We search for the pressure that gives RbHf2GaO6 (P4/mmm) a change in volume per atom of -2.1 % within 0.3 %. The change in volume per atom is calculated with PBEsol in Quantum ESPRESSO. Only the settings 2.5, 5, 7.5 and 10 GPa are available for calculation.

Run 1 is at 7.5 GPa and gives -4.3 %. This is below the target. Since one run gives no direction, a second is made at 2.5 GPa. The result is -1.6 %. The target is bracketed by the runs at 2.5 GPa and 7.5 GPa. The run at 5 GPa yields -3.0 %. Between 2.5 GPa and 5 GPa there is no further setting to try. The results for these two settings enclose the target of -2.1 %. Neither is close enough to it. The best available choice is 2.5 GPa, which gives -1.6 %. A linear estimate puts the target at about 3.4 GPa.